RbSn2P3O12 (R-3): adjusting the strain along [0001] under uniaxial stress to set the minimum direct gap

The task is to find the strain along [0001] under uniaxial stress that gives RbSn2P3O12 (R-3) a minimum direct gap of 3.56 eV within 0.01 eV. Each run is an LDA calculation in CP2K 2026.2. Before these calculations, the structures had been relaxed with r2SCAN. The set of possible settings is fixed: -0.8, 0, +0.8 and +1.6 %.

The first run, at 0 %, gives 3.52 eV. Too low, and one result says nothing about the direction. The next run, at +0.8 %, gives 3.47 eV. Drawing a straight line through the last two results gives roughly -0.64 %. The next run is at -0.8 %, the nearest available setting, and gives 3.56 eV. That is within the tolerance, so the search stops here.